The volume per atom of BaHf2PbO6 (P4/mmm) as a function of biaxial strain in the (001) plane

The question here: at what biaxial strain in the (001) plane does the volume per atom of BaHf2PbO6 (P4/mmm) reach 13.553 Å³, within 0.020 Å³? We answer it with PBEsol calculations in VASP. Calculations can be done at -2.4, -1.6, -0.8 and 0 % and at no other settings.

Starting at 0 %, we obtain 14.056 Å³. So far the result is too high. We know that stretching a crystal usually gives it more volume. That points us to -1.6 %, and this run gives 13.727 Å³. The last two runs, joined by a straight line, point to roughly -2.45 %. We take -2.4 %, the nearest option, which gives 13.566 Å³. This lands close enough to 13.553 Å³, and we stop.

All runs so far, listed in the order they were done:

| strain (%) | volume per atom (Å³) |
|---|---|
| 0 | 14.056 |
| -1.6 | 13.727 |
| -2.4 | 13.566 |